Which of 11 crystals of space group R3m reaches a minimum direct gap of 1.99 eV, within 0.09 eV? To answer this, the minimum direct gap is calculated with PBE in SIESTA, one candidate after another.

Previous calculations supply the volume per atom of all candidates considered here, which are listed in the following table.

| candidate | volume per atom (Å³) |
|---|---|
| MgZn2In2O6 | 13.40 |
| K2TaNbO6 | 13.18 |
| Al3BAs4 | 21.45 |
| BaSrPI | 38.06 |
| ScZnGaO4 | 11.73 |
| MgCdS2 | 24.90 |
| Si2Ge3 | 22.84 |
| KNbSe3 | 28.15 |
| Mg5SeS4 | 24.44 |
| Al3In2Sb5 | 32.94 |
| ScZnAlO4 | 11.14 |

The choice of candidates is guided by earlier results for crystals of space group R3m, in which the minimum direct gap is mostly smaller where the volume per atom is larger.

Starting with KNbSe3, the calculation gives a minimum direct gap of 0.62 eV.

This falls short of the target, and the search therefore turns to a crystal with a smaller volume per atom, namely MgZn2In2O6 (13.40 Å³). Its result is 0.95 eV.

The result is too low, so a candidate with a smaller volume per atom is needed, and ScZnGaO4, at 11.73 Å³, gives 2.37 eV.

A straight line through the last two results puts the target at a volume per atom of about 12.18 Å³. Among the remaining candidates, K2TaNbO6 comes nearest, with 13.18 Å³, and it gives 2.07 eV.

This crystal is therefore the one that was sought, and the search ends here.